Which of 11 films that contain tellurium has an electron affinity of 3.121 eV within 0.020 eV? Candidates calculated in turn with PBE using GPAW 26.7.0. Earlier calculations give the following band gap for the candidates.

\begin{tabular}{lrrr}
\hline
candidate & crystal structure & film & band gap (eV) \\
\hline
HgZnTe2(11-20) & R3m & 9.1 Å & 1.067 \\
Sc2GeTe3Se(010) & Imm2 & 8.8 Å & 0.549 \\
P2Te3(010) & Pnma & 3.8 Å & 1.213 \\
SnPbTeS(010) & Cm & 6.6 Å & 0.477 \\
CdPbTeS(11-20) & R3m & 4.3 Å & 2.157 \\
Cd2TeS(11-20) & R3m & 6.7 Å & 1.485 \\
ZnTe(110) & zinc blende & 6.5 Å & 1.705 \\
Mg2Cd3Te4Se(010) & Cm & 9.2 Å & 1.799 \\
TeS3(111) & Im-3m & 9.6 Å & 0.217 \\
MgZn2CdTe4(010) & Cm & 9.0 Å & 1.779 \\
ZnBeTeS(11-20) & R3m & 5.9 Å & 1.410 \\
\hline
\end{tabular}

Earlier results for films that contain tellurium show that a larger band gap mostly goes with a smaller electron affinity. This guides the choice of candidates here.

ZnBeTeS(11-20) first. Result 4.079 eV. Too high, so the search moves to a larger band gap. CdPbTeS(11-20), with 2.157 eV, gives 3.127 eV. Accepted as the crystal looked for. Total: two runs.